Here's a search through 10 point defects in crystals that contain molybdenum for a change in volume per atom of -0.45 % (tolerance 0.09 %). Each change in volume per atom is a PBE+D3(BJ) calculation in VASP 6.6.1, done one candidate at a time.

The table below lists the distance to the site's neighbours of each candidate, as known from earlier calculations.

```
candidate   crystal structure                      defect  mean distance to neighbours (Å)
NbMoS4                  P-6m2  Al-doped, cell of 24 atoms                           2.4356
ReMoTeS3                 P3m1  Bi-doped, cell of 24 atoms                           2.9323
Mo4SeS7                  P3m1                    4.76% As                           2.5312
W3MoTe2Se6               P3m1  Sb-doped, cell of 36 atoms                           2.7405
WMo3Te4S4                  Pm                     12.5% P                           2.4135
Mo4TeSe5S2               P3m1                      20% Cl                           2.5820
TaMoSe2S2               P-6m2  Sb-doped, cell of 24 atoms                           2.6870
Mo2Sn2SeS7               P3m1                      25% Re                           2.4146
WMoTeSe3                 P3m1  Nb-doped, cell of 24 atoms                           2.6534
WMo3Se4S4                P3m1  Sb-doped, cell of 36 atoms                           2.7108
```

Looking at earlier results for point defects in crystals that contain molybdenum, those with a larger distance to the site's neighbours tend to have a larger change in volume per atom. I used that to pick candidates.

I started with Sb-doped W3MoTe2Se6, which gives 0.27 %. That's too high, so next is a crystal with a smaller distance to the site's neighbours: Nb-doped WMoTeSe3, at 2.6534 Å. It gives 0.51 %. Nb-doped WMoTeSe3 went in the opposite direction to what the distance to the site's neighbours suggested, so the distance to the site's neighbours is only a rough guide. Since the result is above the target, I picked a crystal with a smaller distance to the site's neighbours, Mo4TeSe5S2 with 20% Cl with 2.5820 Å, and got -0.32 %. A straight line through the last two results puts the target at a distance to the site's neighbours of about 2.5708 Å. Of the candidates left, Mo4SeS7 with 4.76% As is closest (2.5312 Å), and it gives -0.40 %. This one meets the target of -0.45 %, so the search ends here after four runs.